# Tuning the surface energy of Ti2N (rutile) by thickness of a film with (001) faces

This section locates, by r2SCAN calculations in the unnamed plane-wave code, the thickness of a film with (001) faces for which the surface energy of Ti2N (rutile) equals 2.923 J/m² within 0.002 J/m². Calculations are available only at 4.6, 6.1, 7.6 and 9.1 Å.

A first run at 6.1 Å returns 2.868 J/m².

With the value too low and only one point available, the direction is unclear. A second run at 4.6 Å gives 2.830 J/m².

The change went the wrong way. Reversing to 7.6 Å gives 2.917 J/m².

The direction was correct but the step too small. The run at 9.1 Å, beyond the last one, yields 2.923 J/m².

The target of 2.923 J/m² is thus met within the tolerance, and the search stops here.